Which of these 14 crystals of space group P6_3/mmc reaches a density of 13.80 g/cm³, within 0.30 g/cm³? We find out by running r2SCAN+SOC in the unnamed code on one candidate after another. The table below gives the mean atomic mass of each candidate, which is known beforehand.

\begin{tabular}{lr}
\hline
candidate & mean atomic mass (u) \\
\hline
Mg2PtSn & 90.60 \\
BaAgP & 92.06 \\
MgAg3 & 86.98 \\
Li2AuP & 60.46 \\
Sc2GaC & 42.91 \\
Nb2AlC & 56.20 \\
ZnWN2 & 69.31 \\
LuTaN2 & 95.98 \\
Zr2S & 71.50 \\
Ni3Sn & 73.70 \\
Nb2InC & 78.16 \\
Ti3AlC2 & 32.43 \\
Nb2GaC & 66.89 \\
Ni3Ge & 62.18 \\
\hline
\end{tabular}

Earlier results give a guide for crystals of space group P6_3/mmc: when the mean atomic mass is higher, the density is mostly higher as well. Starting with ZnWN2, we get 11.72 g/cm³. That is too low, so next we take a crystal with a higher mean atomic mass: MgAg3, whose mean atomic mass is 86.98 u. It gives 8.28 g/cm³. This goes against the rule of thumb: MgAg3 takes us further from the target. The mean atomic mass is only part of the story, so we keep looking. Since the result is below the target, we pick LuTaN2, with a higher mean atomic mass of 95.98 u. Result: 13.83 g/cm³. That matches 13.80 g/cm³ within the tolerance, so this crystal is our answer.